Finding the thickness of a film with (11-20) faces at which AlGaAsN (P3m1) reaches the wanted minimum direct gap

This report tracks a search for the thickness of a film with (11-20) faces that brings the minimum direct gap of AlGaAsN (P3m1) to 1.51 eV within 0.05 eV, using r2SCAN in the unnamed plane-wave code. Only the settings 5.3, 7, 8.8 and 10.6 Å are available for runs.

The first result, at 10.6 Å, is 0.64 eV. Since the first run, at an extreme setting, came out too low, settings on only one side are left. Next: 8.8 Å, giving 0.83 eV. The change went the right way but not far enough. Moving on to 7 Å gives 1.33 eV. The last step went the right way but not far enough, so the next run is at 5.3 Å, further on. It gives 1.54 eV. The target, 1.51 eV, is met within tolerance. Search complete.